The task is to find, among 11 crystals that contain copper, a crystal with a minimum optical phonon frequency of 56.93 cm⁻¹ give or take 3.00 cm⁻¹. We work through the candidates one by one, using PET-OMat-S in UPET. The table below gives the bulk modulus for each candidate, taken from earlier calculations.

```
candidate	bulk modulus (GPa)
TiCu2W (P4/mmm)	168
InCo3NiCu3 (P-6m2)	146
InCuAu2 (Pmmm)	104
Cu6PtIr (P-6m2)	175
MnCuTeSe (R3m)	65
Cr2Cu2AsP (P4mm)	111
CuAuAs (P4/nmm)	101
Ni2Cu3Ag (Pm)	149
CuAg2Sn (P2_1/m)	83
CoNiCu (Imm2)	180
Ni2CuMo (P-6m2)	181
```

Earlier results show that, for crystals that contain copper, the minimum optical phonon frequency is mostly higher where the bulk modulus is higher. This is the rule we use to pick candidates.

First up is Ni2CuMo. Its minimum optical phonon frequency is 96.90 cm⁻¹. That is too high, so next we take a crystal with a lower bulk modulus: InCo3NiCu3, whose bulk modulus is 146 GPa. It gives 66.65 cm⁻¹. The result is above the target. We therefore move to a lower bulk modulus and try Cr2Cu2AsP (111 GPa), which gives 90.87 cm⁻¹. With Cr2Cu2AsP we ended up further from the target, contrary to the rule of thumb. Clearly bulk modulus does not decide everything, and we continue. We are too high, which points to a crystal with a lower bulk modulus. With 83 GPa, CuAg2Sn fits, and it gives 59.01 cm⁻¹. This is the crystal we were looking for.